The question addressed here is at which biaxial strain in the (110) plane the strain normal to the plane of CsBr (CsCl type) equals 0.83 % to within 0.20 %. Calculations with PET-OMAD-S in UPET are used to answer it. The available runs are restricted to the settings -2.4, -1.2, +1.2 and +2.4 %.

The search starts at −2.4 %, where the result is 1.68 %.

The last value was too high. Because a crystal that is stretched in a plane usually gets thinner across it, the search continued at −1.2 %, where the value is 0.84 %.

This meets the target within the tolerance, and the search is concluded.